Target: a formation energy of -1.0312 eV/atom ± 0.0400 eV/atom, sought among 10 crystals that contain gallium. Each candidate is a separate r2SCAN+D4 calculation in the unnamed code. Known values of mean atomic mass for all candidates:

| candidate | structure | mean atomic mass (u) |
|---|---|---|
| AlGaS3 | R3c | 39 |
| LiGaS2 | I-42d | 35 |
| Ga5SbAsP3 | R3m | 64 |
| Al5Ga3As4N4 | Cm | 44 |
| Ga2In2Se3S | P3m1 | 80 |
| GaIn2Sb2P | P3m1 | 96 |
| GaIn2Sb3 | P3m1 | 111 |
| Ga2O3 | C2/m | 37 |
| Ga5AsP3N | Imm2 | 53 |
| Zn2GaAgS4 | I-42m | 55 |

The choice was guided by earlier results for crystals that contain gallium: where the mean atomic mass is higher, the formation energy is mostly higher as well. The search begins with Ga2O3, whose formation energy comes out at -2.1401 eV/atom. To bring the value up, a candidate with a higher mean atomic mass is needed. Ga2In2Se3S, whose mean atomic mass is 80 u, gives -0.6758 eV/atom. Draw a straight line through the last two results. It reaches the target near a mean atomic mass of 70 u. The closest remaining candidate is Ga5SbAsP3 (64 u), and it gives -0.3911 eV/atom. The result for Ga5SbAsP3 moved away from the target, against the rule of thumb, so mean atomic mass does not decide the matter on its own. The search continues. As the result exceeds the target, the next candidate has a lower mean atomic mass. AlGaS3 (39 u) yields -1.0129 eV/atom. The result lies within the tolerance, which makes this the crystal being looked for.